Here the question is which of 12 crystals of three elements gives an effective hole mass of 0.65 mₑ. A deviation of 0.04 mₑ is allowed. The effective hole mass is calculated candidate by candidate, using rev-vdW-DF2 in CP2K. Before these calculations, the structures were relaxed. The method for that step was PBE+D3(BJ). We start from known values. Earlier calculations give the minimum direct gap of all candidates, listed here.

```
candidate	structure	minimum direct gap (eV)
ZnSnSe2	R3m	0.5
In3Se2S	Cm	0.3
Pd3P2S8	P-3m1	1.5
W3MoS8	Pmm2	1.5
Zn2PI	R3m	0.8
AlB7P8	P-6m2	0.7
Hf3Se5S	Cm	0.8
W4SeS7	Pm	1.4
In2PI	R3m	1.2
Sn3Se5S	P3m1	0.8
AsPO4	Pnma	4.8
PtSnS4	P2/m	1.0
```

Earlier results for crystals of three elements show a trend. Those with a larger minimum direct gap mostly have a larger effective hole mass. This guides the choice.

1. The first candidate is AsPO4. Its effective hole mass comes out at 3.00 mₑ.
2. That is too high. So the next crystal should have a smaller minimum direct gap. The choice is In2PI, with a minimum direct gap of 1.2 eV. It gives 0.49 mₑ.
3. A straight line through the last two results puts the target at a minimum direct gap of about 1.4 eV. Among the crystals left, W4SeS7 comes nearest, at 1.4 eV. It gives 0.65 mₑ.

The value lies within the tolerance. The crystal we wanted has been found.